We determine, with PET-OMat-S calculations in UPET 0.3.1, the biaxial strain in the (0001) plane that brings the volume per atom of La2SeO2 (P-3m1) to 20.41 Å³ within 0.04 Å³. The available settings are limited to -3, -2, -1 and 0 %.

We start at 0 %, which gives 20.91 Å³. The value so far is too high. Since stretching a crystal usually gives it more volume, the next setting is −1 %, which gives 20.66 Å³. A straight line through the two latest runs meets the target at roughly −2.0 %. The next run is therefore at −2 %, the nearest available setting, giving 20.41 Å³. With this result inside the tolerance, the search is complete after three runs.